### Selection by volume per atom among crystals that contain hafnium

The task is to find which of 9 crystals that contain hafnium has a volume per atom of 13.8 Å³, within 0.2 Å³. The volume per atom is calculated for one candidate at a time with r2SCAN in the unnamed code.

The mean atomic mass of each candidate, known beforehand, is given in the table below.

```
candidate,mean atomic mass (u)
Sr3Hf2O7 (I4/mmm),60.99
BaCaHf2O6 (I-42m),63.04
HfTi3CN3 (Amm2),47.02
HfTi3N4 (Pmmm),47.26
HfTi2N3 (I4/mmm),52.71
HfMoPC (P3m1),79.36
HfTi2Te3 (P-62c),109.50
HfZnGa2N4 (I-42m),54.92
HfTi2Ta3N6 (Pmm2),75.09
```

The choice is guided by a trend seen in earlier results for crystals that contain hafnium: where the mean atomic mass is higher, the volume per atom is mostly larger as well.

For HfTi2Te3, the first candidate, the calculation gave 22.1 Å³. Too high. Following the rule of thumb, BaCaHf2O6 was chosen next for its lower mean atomic mass of 63.04 u, and it gave 13.7 Å³. This identifies the crystal in question, and no further candidates were examined.